Question: which of 13 crystals of space group Cmmm has a Debye temperature of 325.1 K, within 10.0 K? The Debye temperature is calculated with PET-OMAD-S in UPET 0.3.1, one candidate at a time. Earlier calculations give the volume per atom of each candidate:

| candidate | volume per atom (Å³) |
|---|---|
| Al3Ag | 16.3 |
| Al4RuOs | 13.7 |
| TaNbMo2 | 16.3 |
| NbMo | 16.3 |
| SnSeO4 | 11.9 |
| VMo | 14.1 |
| VW3 | 15.1 |
| Zr4ZnAg | 20.1 |
| Cs2InAgBr3Cl3 | 30.8 |
| TaMo | 16.4 |
| TiNbAl6 | 15.6 |
| Al3Rh2Ir | 13.2 |
| HfV2Si3 | 14.1 |

For crystals of space group Cmmm, earlier results indicate that the Debye temperature is mostly lower where the volume per atom is larger. The search uses this to decide which candidate to try.

Starting with TiNbAl6 gives a Debye temperature of 612.9 K. Above the target. A larger volume per atom is needed, so Cs2InAgBr3Cl3 comes next, with 30.8 Å³. Its result is 161.9 K. Below the target. A smaller volume per atom is needed, so Zr4ZnAg comes next, with 20.1 Å³. Its result is 230.5 K. This is too low. The next candidate is Al3Ag, whose volume per atom is smaller, at 16.3 Å³. It gives 330.9 K. This crystal meets the target. Done.